There are 16 crystals that contain sulfur to choose from. We want a band gap of 0.88 eV, with a tolerance of 0.10 eV. VASP 6.6.1 computes one candidate at a time with HSE06. Before these calculations, the structures had been relaxed with r2SCAN. The following table shows the mean atomic mass for each candidate. These values are known in advance.

| candidate | structure | mean atomic mass (u) |
|---|---|---|
| Al2TeS | P4/mmm | 53.4 |
| Mg5Se4S | Immm | 46.9 |
| LuScB2S6 | R-3 | 43.4 |
| Mn2CdSe2S | Imm2 | 68.7 |
| Ga4Te2SeS3 | Cm | 70.9 |
| Cu2HgGeS4 | I-4 | 66.1 |
| Mg2Zn2SeS3 | Pmm2 | 44.3 |
| ZnS | wurtzite | 48.7 |
| CuInS2 | P3m1 | 60.6 |
| ScTlAg2S4 | I-4 | 74.2 |
| Pb5Se3S2 | C2/m | 133.7 |
| Al2S3 | I4_1md | 30.0 |
| HgPbSeS | Pmm2 | 129.7 |
| In2TeS4 | I4/m | 69.4 |
| Zn4TeSe2S | Cm | 72.4 |
| ZrS2 | I4_1/amd | 51.8 |

For crystals that contain sulfur, mean atomic masses and band gaps mostly move in opposite directions in earlier results. So a higher mean atomic mass points to a smaller band gap. The choice follows this rule.

1. The first candidate is Mg5Se4S. Its band gap comes out as 2.69 eV.
2. Too high. The next candidate needs a higher mean atomic mass. We take ScTlAg2S4, at 74.2 u. The result is 1.88 eV.
3. The value is too high. We choose HgPbSeS, whose mean atomic mass is higher, at 129.7 u. It returns 1.01 eV.
4. The result lies above the target. So we move to a higher mean atomic mass. Pb5Se3S2, with 133.7 u, gives 0.87 eV.

This matches the target of 0.88 eV. The crystal sought is found after four runs.